## Finding the thickness of a film with (11-20) faces that sets the ionisation energy of Zn3CdSe2S2 (P3m1)

The target is an ionisation energy of 6.00 eV for Zn3CdSe2S2 (P3m1), with a tolerance of 0.01 eV. The thickness of a film with (11-20) faces is varied, and each setting is calculated with PBE in VASP 6.6.1. Only the values 4, 6, 8 and 10 Å can be sampled in the calculations.

The first run, at 6 Å, gives 5.92 eV. The value is too low. With one run, the direction is not yet known. A second run at 10 Å gives 5.73 eV. The value moved away from the target. The next run goes the other way, to 4 Å. It gives 6.00 eV. This meets the target of 6.00 eV within the tolerance. The search ends.